Goal: a band gap of 7.64 eV (tolerance 0.03 eV) for CsCaF3 (cubic perovskite), by adjusting the pressure. Method: WC in Quantum ESPRESSO. My runs are restricted to a fixed set of settings, namely 0, 2, 4 and 6 GPa.

The first run, at 2 GPa, gave 7.32 eV.

With the value too low and only one run done, I chose 6 GPa as a probe. It gave 7.66 eV.

The result lies within the tolerance of the target, so no further runs are needed.

The exact target of 7.64 eV corresponds to roughly 5.76 GPa, interpolated between the runs.